Target: a density of 4.70 g/cm³ for GeSnSeS3 (P3m1), within 0.01 g/cm³. Setting varied: biaxial strain in the (0001) plane. Method: r2SCAN+D3(BJ) in GPAW 26.7.0. Keep in mind that the calculations are available at -4.5, -3, -1.5 and 0 % and at no other settings.

At 0 %, the result is 4.61 g/cm³. The current value is too low, and stretching a crystal usually lowers its density. This points to −1.5 % as the next setting. The run gives 4.70 g/cm³. This falls inside the tolerance, so no further runs are needed. In total the search took two runs.